# Finding the biaxial strain in the (0001) plane that brings ZnSnO3 (R3c) to a chosen mean nearest-neighbour distance

This search asks which biaxial strain in the (0001) plane gives ZnSnO3 (R3c) a mean nearest-neighbour distance of 2.0232 Å, to within 0.0010 Å. Each step is a PET-OMAD-S calculation in UPET. Each candidate setting must come from this list: 0, +1, +2 and +3 %.

A first calculation at 0 % yields 2.0061 Å.

The current value is too low. It is known that stretching a crystal usually moves its atoms apart, so the search shifts to +1 % and finds 2.0143 Å.

Fitting a straight line to the last two runs, we expect the target at about +2.1 %. The run at +2 %, the nearest setting, returns 2.0232 Å.

This result lies close enough to the target of 2.0232 Å, and the search ends after three runs.